### Choosing the biaxial strain in the (0001) plane that gives Si3H (P-3m1) a target density

Here is a search problem. For Si3H (P-3m1), at which biaxial strain in the (0001) plane does the density come to 2.08 g/cm³ within 0.01 g/cm³? The runs use LDA in CP2K. Keep in mind that results can be obtained for -2, -1, 0, +1 and +2 % only, so those are the settings we can check.

The first run, at 0 %, gives 2.06 g/cm³. So far the result is too low. Here it helps that stretching a crystal usually lowers its density. Following that, we move to -2 %, which gives 2.11 g/cm³.

From the last two results, a straight line suggests about -0.8 %. So we try -1 %, the nearest available setting. The result is 2.08 g/cm³. This meets the target of 2.08 g/cm³ within the tolerance, which took three runs in all.